### Determination of the strain along [010] under uniaxial stress at which Ba4Nb2AlFeO12 (Amm2) attains a target band gap

To locate the strain along [010] under uniaxial stress giving a band gap of 0.79 eV (within 0.04 eV) for Ba4Nb2AlFeO12 (Amm2), a series of r2SCAN calculations was run in VASP. Prior to these calculations, the structures were relaxed with PBE. The grid of settings comprised 0, +1.5, +3 and +4.5 % only.

A first calculation was made at +3 % and gave 0.87 eV. As the first result lay above the target and its dependence on the setting was not yet known, the next run was made at +4.5 %. This gave 0.65 eV. No available setting reproduced the target of 0.79 eV within the tolerance. It lay between the results for the neighbouring settings +3 % and +4.5 %. The better of these was +3 %, with 0.87 eV, and a straight line through both results crossed the target at approximately +3.5 %.